Finding the biaxial strain in the (10-10) plane at which Mg2Pt (P6_222) reaches a target volume per atom

Calculations with PBEsol in VASP were used to determine the biaxial strain in the (10-10) plane at which Mg2Pt (P6_222) attains a volume per atom of 19.1 Å³, within 0.1 Å³. Within this study, runs can be made at -2, -1, 0, +1 and +2 % and at no other setting.

The first run, at 0 %, gives 18.6 Å³. At this stage the result was too low. It is known that stretching a crystal usually gives it more volume, so +2 % was chosen next, giving 19.1 Å³. No further settings were tried, as this value falls within the tolerance. The search thus required two runs.